## On the share of N replaced by As required for a given volume per atom of InN (zinc blende)

The aim is to find the share of N replaced by As at which the volume per atom of InN (zinc blende) equals 20.93 Å³, within a tolerance of 0.60 Å³. The calculations use PET-MAD-S 1.6 in UPET. The set of settings at which calculations were possible is limited to 0, 25, 50, 75 and 100 %.

At 100 %, the initial run yields 28.41 Å³.
A value that is too high at an extreme setting leaves only one direction open. Accordingly, 75 % was examined next, and it gave 24.58 Å³.
A straight line through the last two results reaches the target at about 51 %. The nearest available setting is 50 %, which gives 21.29 Å³.
This meets the target: at 50 %, the value is 21.29 Å³.